Among 14 antimony-doped crystals, one is sought whose substitution energy lies within 0.100 eV of 1.498 eV. Each candidate is calculated in turn with PBEsol in VASP.

The table below lists the change in volume per atom of each candidate, taken from earlier calculations.

| candidate | crystal structure | defect | change in volume (%) |
|---|---|---|---|
| Ti3Co3Si2Ge | P-6 | Sb-doped, cell of 27 atoms | 2.73 |
| Ti2SiGe | P2/m | Sb-doped, +1.5% biaxial strain in the (001) plane, cell of 24 atoms | 1.59 |
| InSnBrO3 | Pmmm | Sb-doped, cell of 24 atoms | 0.38 |
| Mg3TeSeS | P3m1 | Sb-doped, cell of 24 atoms | 1.97 |
| La2BiO2 | I4/mmm | Sb-doped, cell of 25 atoms | -0.58 |
| CsCdBr3 | P6_3/mmc | Sb-doped, cell of 30 atoms | 1.89 |
| AgBiTe2 | R-3m | Sb-doped, cell of 28 atoms | -0.59 |
| MgCu4Sn | F-43m | Sb-doped, cell of 24 atoms | 0.40 |
| Be2SiGeP4 | I-4 | Sb-doped, cell of 32 atoms | 2.48 |
| ZrNiP2 | P4/nmm | Sb-doped, cell of 32 atoms | 2.33 |
| Mg2Zn2BeS5 | R3m | Sb-doped, cell of 40 atoms | 2.02 |
| SrTiO3 | cubic perovskite | Sb-doped, cell of 35 atoms | 1.66 |
| Ag3AsS3 | R3c | Sb-doped, cell of 28 atoms | 1.25 |
| La3CuGeSe7 | P6_3 | Sb-doped, cell of 24 atoms | 2.24 |

The choice is guided by earlier results for antimony-doped crystals: in most of them, a larger change in volume per atom is accompanied by a higher substitution energy.

The calculation of Sb-doped La2BiO2, as first candidate, yields -0.071 eV. The result falls short of the target. The next candidate therefore has a larger change in volume per atom: Sb-doped MgCu4Sn (0.40 %), which gives 0.340 eV. This is too low, so a crystal with a larger change in volume per atom is taken next: Sb-doped Ag3AsS3, with 1.25 %. It gives -0.270 eV. Sb-doped Ag3AsS3 does not follow the working rule: its result lies further from the target. The change in volume per atom cannot be the whole story, so the search proceeds. Since the value lies below the target, Sb-doped ZrNiP2 is chosen for its larger change in volume per atom of 2.33 %. Its result is 1.591 eV. This crystal is therefore the one sought, and no further candidates are examined.